The question here is which biaxial strain in the (001) plane gives Sn (I4_1/amd) a mean nearest-neighbour distance of 3.0598 Å, within 0.0050 Å. We calculate the mean nearest-neighbour distance with PET-MAD-S 1.6, using UPET. We can only run the calculations at -2, -1, 0, +1 and +2 %.

We begin with a run at 0 %, which gives 3.0455 Å. The current value is too low, and stretching a crystal usually moves its atoms apart. The next setting is therefore +2 %. It returns 3.0997 Å. Since the results at 0 % and +2 % bracket the target, we choose +1 %, which lies between them, and obtain 3.0726 Å. The search ends here without a setting that works. Between 0 % and +1 % the result crosses 3.0598 Å, but both values fall outside the tolerance. Of the two, +1 % comes closest with 3.0726 Å. A straight line between them hits the target at roughly +0.5 %.